At which biaxial strain in the (001) plane does the mean nearest-neighbour distance of TaVSi4 (P2) come to 2.545 Å? The tolerance is 0.003 Å. Runs are done with LDA in the unnamed code. The available settings are 0, +1, +2 and +3 %. No others can be run.

The first run is at 0 %. It gives 2.484 Å. The value so far is too low. It is known that stretching a crystal usually moves its atoms apart. So the next setting is +1 %. It gives 2.505 Å. A straight line through the last two runs reaches the target at about +2.9 %. The nearest available setting is +3 %. It gives 2.546 Å. This is within the tolerance. The search ends here.